### Screening of crystals of space group Cmmm that contain arsenic by density

Among 12 crystals of space group Cmmm that contain arsenic, a crystal with a density of 7.893 g/cm³, within 0.200 g/cm³, is sought. Calculations with PBEsol in GPAW are carried out for one candidate after another.

Known values of the mean atomic mass for the candidates are given in the following table.

```
candidate,mean atomic mass (u)
Ce2GaSb4As,113.99
TlAsCl4,70.18
TlAsI4,131.15
InAsF4,44.29
AuAsF4,57.98
TaAsO4,53.31
AgAsF4,43.13
BaSrPd4As4,95.03
TaWAs4,110.75
NaAsF4,28.98
AlAsS4,38.36
NbAsF,62.28
```

A trend known from earlier results for crystals of space group Cmmm that contain arsenic was used: a higher mean atomic mass mostly goes with a higher density.

The first candidate is InAsF4, and its density comes out as 4.067 g/cm³.

A crystal with a higher mean atomic mass is required, as the last value is too low. TaWAs4, whose mean atomic mass is 110.75 u, yields 11.452 g/cm³.

The straight line through the two latest results indicates a mean atomic mass of about 78.72 u. Among those left, TlAsCl4, at 70.18 u, is nearest. It yields 3.944 g/cm³.

A straight line through the last two results puts the target at a mean atomic mass of about 91.52 u. Of the remaining candidates, BaSrPd4As4 comes closest (95.03 u), and it gives 7.848 g/cm³.

A value of 7.848 g/cm³ is obtained for BaSrPd4As4, which meets the target after four runs.